# Matching a target maximum zone-centre phonon frequency without LO shift within a set of crystals of space group Amm2

We search 13 crystals of space group Amm2 for a crystal with a maximum zone-centre phonon frequency without LO shift of 834.2 cm⁻¹, accepting deviations up to 20.0 cm⁻¹. Each candidate is calculated separately with PET-OMat-S in UPET.

The table below gives the known mean atomic mass of all candidates.

| candidate | mean atomic mass (u) |
|---|---|
| GdScSb4 | 114.87 |
| TaNb4N5 | 62.26 |
| Mn5Fe3Pt8 | 125.18 |
| Ti3WSi8 | 46.01 |
| Fe2CoPd3 | 81.65 |
| Si3SnC4 | 31.38 |
| RhRu11 | 101.22 |
| Fe3Ni5Pt4 | 103.44 |
| ZrTiPb2S6 | 74.59 |
| CuRuBC | 46.86 |
| MnFeCoNi9 | 58.16 |
| B4PN3 | 14.53 |
| KScHf2Se6 | 91.49 |

In earlier results for crystals of space group Amm2, those with a higher mean atomic mass have mostly shown a lower maximum zone-centre phonon frequency without LO shift, and the selection of candidates relies on this.

The search starts with Ti3WSi8, whose maximum zone-centre phonon frequency without LO shift is calculated to be 437.5 cm⁻¹.

Because the last result is too low, we move to B4PN3, whose mean atomic mass of 14.53 u is lower. The calculation yields 1066.5 cm⁻¹.

The straight line through the last two results hits the target near 26.16 u in mean atomic mass. Of the crystals left, Si3SnC4 is nearest, with 31.38 u. It comes out at 817.2 cm⁻¹.

Since the value falls inside the tolerance, the search ends here with this crystal as the one sought.